We look for a crystal among 12 crystals of two elements with an effective electron mass of 1.152 mₑ, to within 0.020 mₑ. Each candidate is calculated separately, using AM05 in SIESTA.

The following table gives the band gap for each candidate, as obtained in earlier calculations.

```
candidate         band gap (eV)
SrTe (rock salt)            2.0
Nb2O5 (Pmmn)                2.0
SiO2 (P6_222)               5.7
Al2O3 (C2/m)                4.4
PbTe (rock salt)            0.8
KS (P-62m)                  1.4
CO2 (P6_222)                6.0
GaN (wurtzite)              1.9
AlSb (wurtzite)             1.1
WO3 (P6/mmm)                0.5
Na2Se (Pn-3m)               1.6
Li3N (P6/mmm)               1.0
```

For crystals of two elements, earlier results suggest that the effective electron mass is mostly larger when the band gap is larger. The choice of candidates follows this trend. The first candidate is Li3N, and its effective electron mass comes out as 0.281 mₑ. Since the value is too low, we pick CO2, whose band gap is larger at 6.0 eV. The calculation gives 1.156 mₑ. Its result is within the tolerance, so the search stops here with this crystal as the answer.